We are looking for a crystal with an effective hole mass of 0.39 mₑ, give or take 0.02 mₑ, among 10 crystals of four elements. Each candidate is calculated in turn with RPBE, using GPAW. The table below gives the minimum direct gap of every candidate, taken from earlier calculations.

| candidate | minimum direct gap (eV) |
|---|---|
| MgPbTeSe (P3m1) | 2.01 |
| LaLuAl2O6 (Fm-3m) | 3.31 |
| LuYGaN3 (Imm2) | 1.29 |
| AlGa2As2P (Imm2) | 0.97 |
| LaScAl2O6 (Fm-3m) | 1.74 |
| Al3GaSb2As2 (Fmm2) | 0.54 |
| MgSnTeSe (P3m1) | 0.73 |
| Zn3TeSeS (P3m1) | 0.41 |
| Al2InSbAs2 (I-4m2) | 0.52 |
| Al2InSbP2 (I-4m2) | 0.90 |

Earlier results for crystals of four elements show that those with a larger minimum direct gap mostly have a larger effective hole mass, which guides the choice here.

1. A first run on MgPbTeSe returns an effective hole mass of 0.54 mₑ.
2. Above target, hence a candidate with a smaller minimum direct gap: LuYGaN3, with 1.29 eV, giving 0.39 mₑ.

This crystal is the one sought, and the search ends.